The search seeks, among 14 crystals of space group Cm that contain sulfur, one with a minimum direct gap of 0.52 eV to within 0.07 eV, calculating each candidate in turn with PBEsol in the unnamed code. For each candidate, the formation energy from earlier calculations is as follows.

```
candidate	formation energy (eV/atom)
Mg5Se2S3	-1.3335
Ge6Te2Se3S	-0.1914
ZnCd2Hg2S5	-0.4932
Cd5Se2S3	-0.6104
MgHgS2	-0.8057
ZnCu2SiSeS3	-0.5390
Mg3HgTeS3	-0.9894
HfTi3S8	-1.2677
Zn4Se3S	-0.6978
Zn5Se2S3	-0.7592
Cs4P2S5	-0.9135
Cd4Se3S	-0.5826
Cd10Se9S	-0.5716
MgAu2SiSe3S	-0.3939
```

In earlier results for crystals of space group Cm that contain sulfur, those with a higher formation energy mostly showed a smaller minimum direct gap. Candidates are chosen with this in mind.

The first calculation, of MgHgS2, yields 1.06 eV.

To lower the result, Cd10Se9S, with a higher formation energy of -0.5716 eV/atom, is calculated next: 0.50 eV.

This meets the target of 0.52 eV within the tolerance, so the crystal is the one looked for.